# Selection of a crystal with a prescribed effective electron mass from crystals of three elements

This record addresses the following question: which of 10 crystals of three elements has an effective electron mass of 0.421 mₑ, within 0.020 mₑ? The effective electron mass is calculated for one candidate at a time with PBE in FLEUR MaX-R8.1. All calculations start from structures previously relaxed with PBEsol. The table below lists, for each candidate, the band gap obtained in earlier calculations.

| candidate | band gap (eV) |
|---|---|
| PbClF (P4/nmm) | 3.494 |
| YAlO3 (P3m1) | 2.951 |
| Tl2IBr (P4/mmm) | 1.588 |
| Li5BrCl4 (Immm) | 5.686 |
| Mg3BiH3 (Pm-3m) | 1.093 |
| Na3LiH4 (Pm-3m) | 3.571 |
| MgPb2Br6 (P-31m) | 2.238 |
| LaGaO3 (cubic perovskite) | 3.436 |
| Lu3InN4 (I4/mmm) | 0.682 |
| Ba4Se3O (Pm-3m) | 1.363 |

The choice of candidate is guided by earlier results for crystals of three elements: where the band gap is larger, the effective electron mass is mostly larger as well. For Na3LiH4, the first crystal calculated, the effective electron mass is 0.642 mₑ. The value is above the target. Next comes a crystal with a smaller band gap: Ba4Se3O, at 1.363 eV. Its result is 0.421 mₑ. The result is close enough to 0.421 mₑ, so this is the crystal that was looked for. The search took two runs.